The target is a band gap of 0.89 eV for GaCuPCl (I2_12_12_1), with a tolerance of 0.01 eV. The setting varied is biaxial strain in the (001) plane, and each point is calculated with PBE in VASP. Runs are restricted to -1.5, -1, -0.5 and 0 %, with no intermediate settings possible.

A first calculation at -1.5 % returns 0.72 eV. Since the first run, at the extreme setting, came out too low, the search can only move in one direction. -1 % comes next and gives 0.78 eV. A straight line through the last two results puts the target near -0.08 %. We run the nearest available setting, 0 %, and get 0.89 eV. This is within the tolerance, so the search ends after three runs.